Search for LiZnP (half-Heusler): at what share of P replaced by As is the mean nearest-neighbour distance equal to 2.5851 Å, within 0.0050 Å? Each run is a PBE calculation in VASP. Runs are available only at 0, 25, 50, 75 and 100 %.

The first run is at 0 %. It gives 2.4896 Å. The first run used the setting at the end of the range, and its value was too low. Only settings on one side remain. The next run uses 50 % and gives 2.5216 Å.

That step was too small. The next run goes further, to 75 %. It gives 2.5376 Å. The last step went the right way, but not far enough. The next run is at 100 %, further on. It gives 2.5861 Å. That is close enough to 2.5851 Å. Search done after four runs.